# Screening single layers for a desired ionisation energy

This section searches 15 single layers for one whose ionisation energy equals 9.267 eV, allowing a deviation of 0.100 eV. Each candidate is calculated separately in GPAW with HSE06@PBE. Prior to these calculations, the crystal structures were relaxed with PBE+D3(BJ). The band gap of each candidate is known from earlier calculations and is listed in the following table.

| candidate | band gap (eV) |
|---|---|
| NbS2Cl2 | 2.52 |
| SbBr3 | 3.21 |
| ZrSn2S6 | 1.89 |
| Li3AlGa2S6 | 3.81 |
| NbI2O | 1.64 |
| InAgI4 | 1.63 |
| HfSn2SeS5 | 1.40 |
| Hf4Se5S3 | 1.47 |
| SnS2 | 2.38 |
| ZrHfO4 | 6.43 |
| LuYCl6 | 6.69 |
| Ta2Se5 | 1.58 |
| Si2CO2 | 3.95 |
| AuBr | 2.86 |
| Al2PCl | 1.24 |

For single layers, previous results suggest that the band gap and the ionisation energy tend to rise together: those with a larger band gap mostly have a higher ionisation energy. This serves as a guide in the present search.

The first candidate is HfSn2SeS5, with an ionisation energy of 6.658 eV. Since the result falls short of the target, the next candidate is chosen with a larger band gap. This is ZrHfO4, with a band gap of 6.43 eV, and its calculation yields 9.063 eV. The result is below the target, which points to a crystal with a larger band gap. For LuYCl6, with a band gap of 6.69 eV, the value obtained is 9.330 eV. This crystal is therefore the one that was sought, and the search ends after three runs.